This memo tracks a search over 11 crystals that contain aluminium. Target minimum direct gap: 3.7 eV, within 0.1 eV. Runs use RPBE in GPAW 26.7.0, one crystal at a time. Before these calculations, the structures were relaxed with r2SCAN. The mean atomic mass of each candidate is already known:

\begin{tabular}{lrr}
\hline
candidate & structure & mean atomic mass (u) \\
\hline
LuAlO3 & P6\_3/mmc & 50.0 \\
YScAlInN4 & Cm & 41.5 \\
AlGa2SbAs2 & Pm & 73.0 \\
AlGaIn2S6 & P-6m2 & 51.9 \\
Al2O3 & R-3c & 20.4 \\
LuAlO3 & Cm & 50.0 \\
AlGaIn4As6 & Cm & 83.8 \\
AlInO3 & Cm & 38.0 \\
AlGa3O6 & R3 & 33.2 \\
HfAl2PbO6 & R32 & 53.6 \\
BaNb2Al2Pb3O12 & I4mm & 59.5 \\
\hline
\end{tabular}

Guide for the choice: among crystals that contain aluminium, a higher mean atomic mass has mostly come with a smaller minimum direct gap in earlier results.

BaNb2Al2Pb3O12 is calculated first and gives 1.1 eV. Too low, so we look for a lower mean atomic mass. AlInO3 has 38.0 u. It gives 2.0 eV. The result is below target. We move to a lower mean atomic mass and pick Al2O3 (20.4 u). Result: 6.4 eV. A linear estimate puts the target at about 31.2 u in mean atomic mass. The nearest candidate left is AlGa3O6, with 33.2 u. Result: 3.7 eV. The target was 3.7 eV. This crystal meets it, so the search stops.